# Matching a target volume per atom within crystals of four elements

Goal: one of 12 crystals of four elements with a volume per atom of 12.9 Å³, within 0.6 Å³. Candidates are calculated singly with PBEsol in GPAW. For every candidate, the mean atomic mass is known in advance and given below.

\begin{tabular}{lrr}
\hline
candidate & structure & mean atomic mass (u) \\
\hline
ScAlCu2O4 & C2/m & 32.9 \\
Al4CoNiRu2 & R-3m & 53.5 \\
AlInSbP & R3m & 73.6 \\
ZrPdSiGe & Pm & 74.6 \\
ZrTi2MoC4 & C2/m & 41.4 \\
ZnCd4SeS4 & Cm & 72.2 \\
Cu2HgSnS4 & I-4 & 71.8 \\
Pt3TeSe4S & Cm & 117.9 \\
TaNbV2Si4 & Pmm2 & 61.0 \\
SnPbSbCl & Amm2 & 120.8 \\
AlGaMo4C2 & P-6m2 & 63.1 \\
TiSnSeO2 & Pmm2 & 55.5 \\
\hline
\end{tabular}

Earlier results for crystals of four elements show that those with a higher mean atomic mass mostly have a larger volume per atom. I use this to choose the next candidate.

First I calculate TaNbV2Si4 and get 14.3 Å³. Too high, so I move to a lower mean atomic mass and pick TiSnSeO2 (55.5 u). The result is 17.2 Å³. With TiSnSeO2 the result went the wrong way, which shows that the mean atomic mass is not the only factor. I carry on. Since the value exceeds the target, ScAlCu2O4 is chosen next for its lower mean atomic mass of 32.9 u. Result: 11.3 Å³. The straight line through the last two results crosses the target at a mean atomic mass near 39.0 u. The nearest candidate still open is ZrTi2MoC4, with 41.4 u, and its result is 10.6 Å³. The result for ZrTi2MoC4 moved away from the target, against the rule of thumb, so the mean atomic mass is not all that counts. I continue the search. To bring the value up, Al4CoNiRu2 is taken next, since its mean atomic mass is higher (53.5 u). The result is 12.4 Å³. This crystal meets the target, and I end the search.